# Finding the pressure that gives WMoTe4 (P-6m2) a chosen minimum optical phonon frequency

The aim is to find the pressure at which WMoTe4 (P-6m2) has a minimum optical phonon frequency of 31.01 cm⁻¹, to within 0.70 cm⁻¹. Each trial setting is calculated with r2SCAN+rVV10 using VASP. Runs are available at 0, 1.5, 3, 4.5 and 6 GPa and at no other settings.

The first run, at 4.5 GPa, gives 34.53 cm⁻¹.
This is too high. With a single run we cannot tell which direction to move, so a second run is made at 1.5 GPa. It gives 27.41 cm⁻¹.
Fitting a straight line through the last two runs, we expect the target near 3.0 GPa. The closest setting available is 3 GPa, and there the result is 31.38 cm⁻¹.
With this result inside the tolerance, we stop after three runs.